The question is at which biaxial strain in the (001) plane the band gap of GeSn3O8 (I-42m) reaches 0.739 eV, within 0.040 eV. We answer it with PBE calculations in CP2K 2026.2. The crystal structures were relaxed beforehand with PBEsol, a different method from the one used here. The settings we can actually compute are -2.4, -1.2, 0, +1.2 and +2.4 %, and no others.

Run one, at −2.4 %: 1.246 eV. The first run used an end of the available range and gave a value above the target. Only settings on one side remain, so −1.2 % is run next. It gives 1.108 eV. The linear estimate from the last two runs is about +2.0 %. The nearest setting we can use is +2.4 %: 0.487 eV. Drawing a line through the last two points puts the target near +0.9 %. We take +1.2 %, the closest option, and get 0.737 eV. That lands within the tolerance around the target 0.739 eV, and we stop.

Here are all of those runs together, in the order we ran them.

```
strain (%)  band gap (eV)
−2.4                1.246
−1.2                1.108
2.4                 0.487
1.2                 0.737
```